Matching a wanted bulk modulus within a set of crystals of three elements

The question was which of 12 crystals of three elements had a bulk modulus of 203.67 GPa, within 10.00 GPa. The bulk modulus was calculated with PBEsol in VASP, one candidate at a time. The table below lists the mean nearest-neighbour distance of the candidates, taken from earlier calculations.

```
candidate                   mean nearest-neighbour distance (Å)
Ni2SiGe (Pmn2_1)                                           2.29
LuY2B6 (R-3m)                                              2.12
Hf3TaC4 (Pm-3m)                                            2.28
RbCdBr3 (cubic perovskite)                                 2.96
NbPtRu2 (P4/mmm)                                           2.73
LiInTe2 (I-42d)                                            2.75
YIn2N3 (Immm)                                              2.32
ZrZnO3 (R3c)                                               2.01
Cs3LiBr4 (Pm-3m)                                           3.49
ZrTiO4 (I4_1/amd)                                          1.85
Sr2TeSe (P4/mmm)                                           3.21
K3Cu3Sb2 (R-3m)                                            2.90
```

Earlier results for crystals of three elements had shown that those with a larger mean nearest-neighbour distance mostly had a lower bulk modulus, and this guided the choice.

A first calculation, for RbCdBr3, gave a bulk modulus of 29.55 GPa. The result fell short of the target, and a candidate with a smaller mean nearest-neighbour distance was chosen, LuY2B6 at 2.12 Å. This gave 177.22 GPa. A straight line through the two most recent results met the target at a mean nearest-neighbour distance of about 1.97 Å. Since ZrZnO3 came nearest with 2.01 Å, it was taken next and gave 174.16 GPa. With ZrZnO3, the search moved away from the target, contrary to the rule of thumb. The mean nearest-neighbour distance clearly did not account for everything, and the search continued. As the value was below the target, ZrTiO4 was calculated next, having a smaller mean nearest-neighbour distance, 1.85 Å. It gave 200.45 GPa. This crystal matched the target, and the search was complete after four runs.